**A search among crystals that contain lead for a prescribed minimum direct gap**

Among 14 crystals that contain lead, a crystal is sought whose minimum direct gap equals 1.60 eV to within 0.06 eV. Candidates are calculated one after the other with revTPSS in VASP 6.6.1. Prior to these calculations, all structures were relaxed with PBEsol.

Prior to the search, the mean atomic mass of each candidate is known. These values are given below.

```
candidate                  mean atomic mass (u)
ZrTiPb2O6 (P4mm)                           64.9
ZrTiPb2O6 (Amm2)                           64.9
Ti2SnPbO6 (P4/mmm)                         51.8
CsPbI3 (cubic perovskite)                 144.2
MgPb2SeS2 (P3m1)                           97.0
Sn2Pb4P2O13 (Imm2)                         63.6
CuPb2BrO2 (R-3m)                           98.3
Sr2HfPbO6 (I4/m)                           65.7
HgPb3Te3Se (R3m)                          160.5
SrPb2P2O8 (R-3m)                           53.2
ScTaPb2O6 (Pmm2)                           73.6
NaPbI3 (cubic perovskite)                 122.2
ZnPb3Se4 (P3m1)                           125.4
Cd3PbSe4 (R3m)                            107.5
```

In earlier results for crystals that contain lead, the mean atomic mass and the minimum direct gap mostly move in opposite directions: a higher mean atomic mass goes with a smaller minimum direct gap. This is used to select candidates. A first calculation for NaPbI3 yields 1.29 eV. This is too low, so a crystal with a lower mean atomic mass is taken next: Cd3PbSe4, whose mean atomic mass is 107.5 u. It gives 1.29 eV. Since the value is too low, a candidate with a lower mean atomic mass follows, namely MgPb2SeS2 with 97.0 u. The calculation gives 1.62 eV. This identifies the crystal sought, after three runs.